# Screening of films that contain silicon for a target ionisation energy

Sought: which of 13 films that contain silicon has an ionisation energy of 4.14 eV, within 0.10 eV. The ionisation energy is calculated with PBE in GPAW 26.7.0, one candidate at a time. Known mean nearest-neighbour distance of the candidates, from previous calculations:

| candidate | crystal structure | film | mean nearest-neighbour distance (Å) |
|---|---|---|---|
| Si3Ge5C2(010) | Cm | 7.3 Å | 2.12 |
| SiO2(100) | P2_1 | 4.4 Å | 1.65 |
| Si2GeC(11-20) | P3m1 | 7.1 Å | 2.00 |
| SnGeSiC(11-20) | P3m1 | 3.8 Å | 2.01 |
| TiSiO4(010) | Cmmm | 9.5 Å | 1.84 |
| CuSi2P3(11-20) | P3m1 | 3.7 Å | 2.19 |
| MgSiN2(100) | Pna2_1 | 13.3 Å | 1.80 |
| Si2GeSnC2(11-20) | P3m1 | 3.5 Å | 1.94 |
| ZrSiO4(001) | I4_1/a | 10.6 Å | 1.75 |
| ScNbSi2(100) | Pmn2_1 | 3.7 Å | 2.53 |
| MgSiO3(11-20) | R3c | 9.8 Å | 1.75 |
| Si3Ge2C(100) | Imm2 | 3.6 Å | 2.00 |
| HfSiC2(11-20) | P3m1 | 8.3 Å | 1.96 |

Earlier results for films that contain silicon show that those with a larger mean nearest-neighbour distance mostly have a lower ionisation energy. This was used to guide the choice.

1. SiO2(100) is calculated first. Its ionisation energy comes out as 8.33 eV.
2. Above target, so the next candidate has a larger mean nearest-neighbour distance: CuSi2P3(11-20) at 2.19 Å, giving 5.36 eV.
3. Too high. Next comes ScNbSi2(100), whose mean nearest-neighbour distance is larger (2.53 Å). Result: 4.09 eV.

This crystal matches the target, so the search is stopped. Total: three runs.